How the biaxial strain in the (001) plane is chosen to give Ti2BrN2Cl (Pmm2) a wanted volume per atom

For Ti2BrN2Cl (Pmm2), a volume per atom of 17.120 Å³ is wanted, with a tolerance of 0.030 Å³. The biaxial strain in the (001) plane is changed from run to run, and the volume per atom is calculated each time with PBE+D3(BJ) in VASP. Runs are restricted to a fixed set of settings, namely -1.5, -0.75, 0, +0.75 and +1.5 %.

The first run is made at 0 %, and a value of 17.287 Å³ is obtained.

A value that is too high has been obtained. As stretching a crystal usually gives it more volume, the next run is made at -0.75 %. This run yields 17.132 Å³. The result is close enough to the target, 17.120 Å³, and no further runs are needed. In total, two runs were made.